## Search over biaxial strain in the (001) plane for the volume per atom of AlCo (CsCl type)

Search over biaxial strain in the (001) plane for AlCo (CsCl type). Target volume per atom: 11.48 Å³ ± 0.02 Å³. Method PBE, program VASP. Only -1.6, -0.8, 0, +0.8 and +1.6 % are open for calculation.

The first calculation, at 0 %, returns 11.59 Å³. As stretching a crystal usually gives it more volume, a value that is too high calls for a step toward −1.6 %. That run gives 11.41 Å³. The last two runs put the target at about −0.98 % on a straight line. The closest setting, −0.8 %, gives 11.49 Å³. This result is close enough to 11.48 Å³, and the search ends.